Given 11 crystals that contain indium, we look for one whose maximum zone-centre phonon frequency without LO shift equals 244 cm⁻¹ within 20 cm⁻¹, calculating candidates one by one with PET-OMAD-S in UPET.

The candidates and their known mean atomic masses:

| candidate | structure | mean atomic mass (u) |
|---|---|---|
| ScIn2N3 | P3m1 | 52.8 |
| AlIn3Sb4 | P-43m | 107.3 |
| In3Au2Bi | R3m | 157.9 |
| AlIn2Sb3 | Imm2 | 103.7 |
| GaIn3P4 | P-43m | 67.3 |
| InPd | CsCl type | 110.6 |
| YSc4In2N7 | R3m | 42.6 |
| YAl2InN4 | P2/m | 39.2 |
| AlIn3Sb2As2 | C2 | 95.6 |
| InAuBi | half-Heusler | 173.6 |
| GaInN2 | R-3m | 53.1 |

For crystals that contain indium, earlier results indicate that the maximum zone-centre phonon frequency without LO shift is mostly lower where the mean atomic mass is higher. The choice of candidates follows this trend.

A first calculation, for GaIn3P4, yields a maximum zone-centre phonon frequency without LO shift of 326 cm⁻¹. This result is too high. A crystal with a higher mean atomic mass is tried next. That is AlIn3Sb2As2, with a mean atomic mass of 95.6 u. It gives 325 cm⁻¹. The value exceeds the target, so the choice moves to a higher mean atomic mass. InPd (110.6 u) gives 146 cm⁻¹. A linear estimate based on the last two runs points to a mean atomic mass of about 102.4 u. AlIn2Sb3, at 103.7 u, is the nearest remaining choice and gives 298 cm⁻¹. The result exceeds the target. We therefore choose AlIn3Sb4, whose mean atomic mass is higher (107.3 u), and obtain 285 cm⁻¹. The search for a crystal with 244 cm⁻¹ ends without a match. The rule and the results so far place the required mean atomic mass between 107.3 u and 110.6 u. No untried candidate has mean atomic mass in this range. The closest of the computed values was that of AlIn3Sb4, namely 285 cm⁻¹.